MnFe2Ni3 (Pmma): finding the right strain along [001] under uniaxial stress for a target net spin moment per atom

Take MnFe2Ni3 (Pmma). Which strain along [001] under uniaxial stress gives it a net spin moment per atom of 1.685 μB, to within 0.008 μB? We'll find out by running PBE in GPAW. We can't pick any setting we like. We can run at -1.5, -0.75, 0, +0.75 and +1.5 %, and only there.

Start with 0 %. It comes out at 1.570 μB.

That's too low. One run doesn't tell us which way to go. So we try -0.75 % next. It gives 1.685 μB. That is within the tolerance. We stop here.